InCl (Cmcm): finding the strain along [010] under uniaxial stress that gives the wanted mean nearest-neighbour distance

At what strain along [010] under uniaxial stress does the mean nearest-neighbour distance of InCl (Cmcm) reach 2.8339 Å, within 0.0020 Å? We answer this with PBEsol calculations in VASP 6.6.1. Pick from -2.4, -1.2, 0, +1.2 and +2.4 %. Those are the only settings we can run.

We start at 0 %. The result is 2.8284 Å. With the value too low, we look to what we know: stretching a crystal usually moves its atoms apart. This points to +2.4 %, which gives 2.8476 Å. A straight line through the last two points meets the target at roughly +0.7 %. So we try +1.2 % next. The result is 2.8385 Å. Neither 0 % nor +1.2 % gives a result within the tolerance. These two settings sit next to each other, and 2.8339 Å lies between what they give. So there is no setting left to try. The nearest result comes from +1.2 %: 2.8385 Å. Joining the two results with a straight line gives about +0.7 % for the target.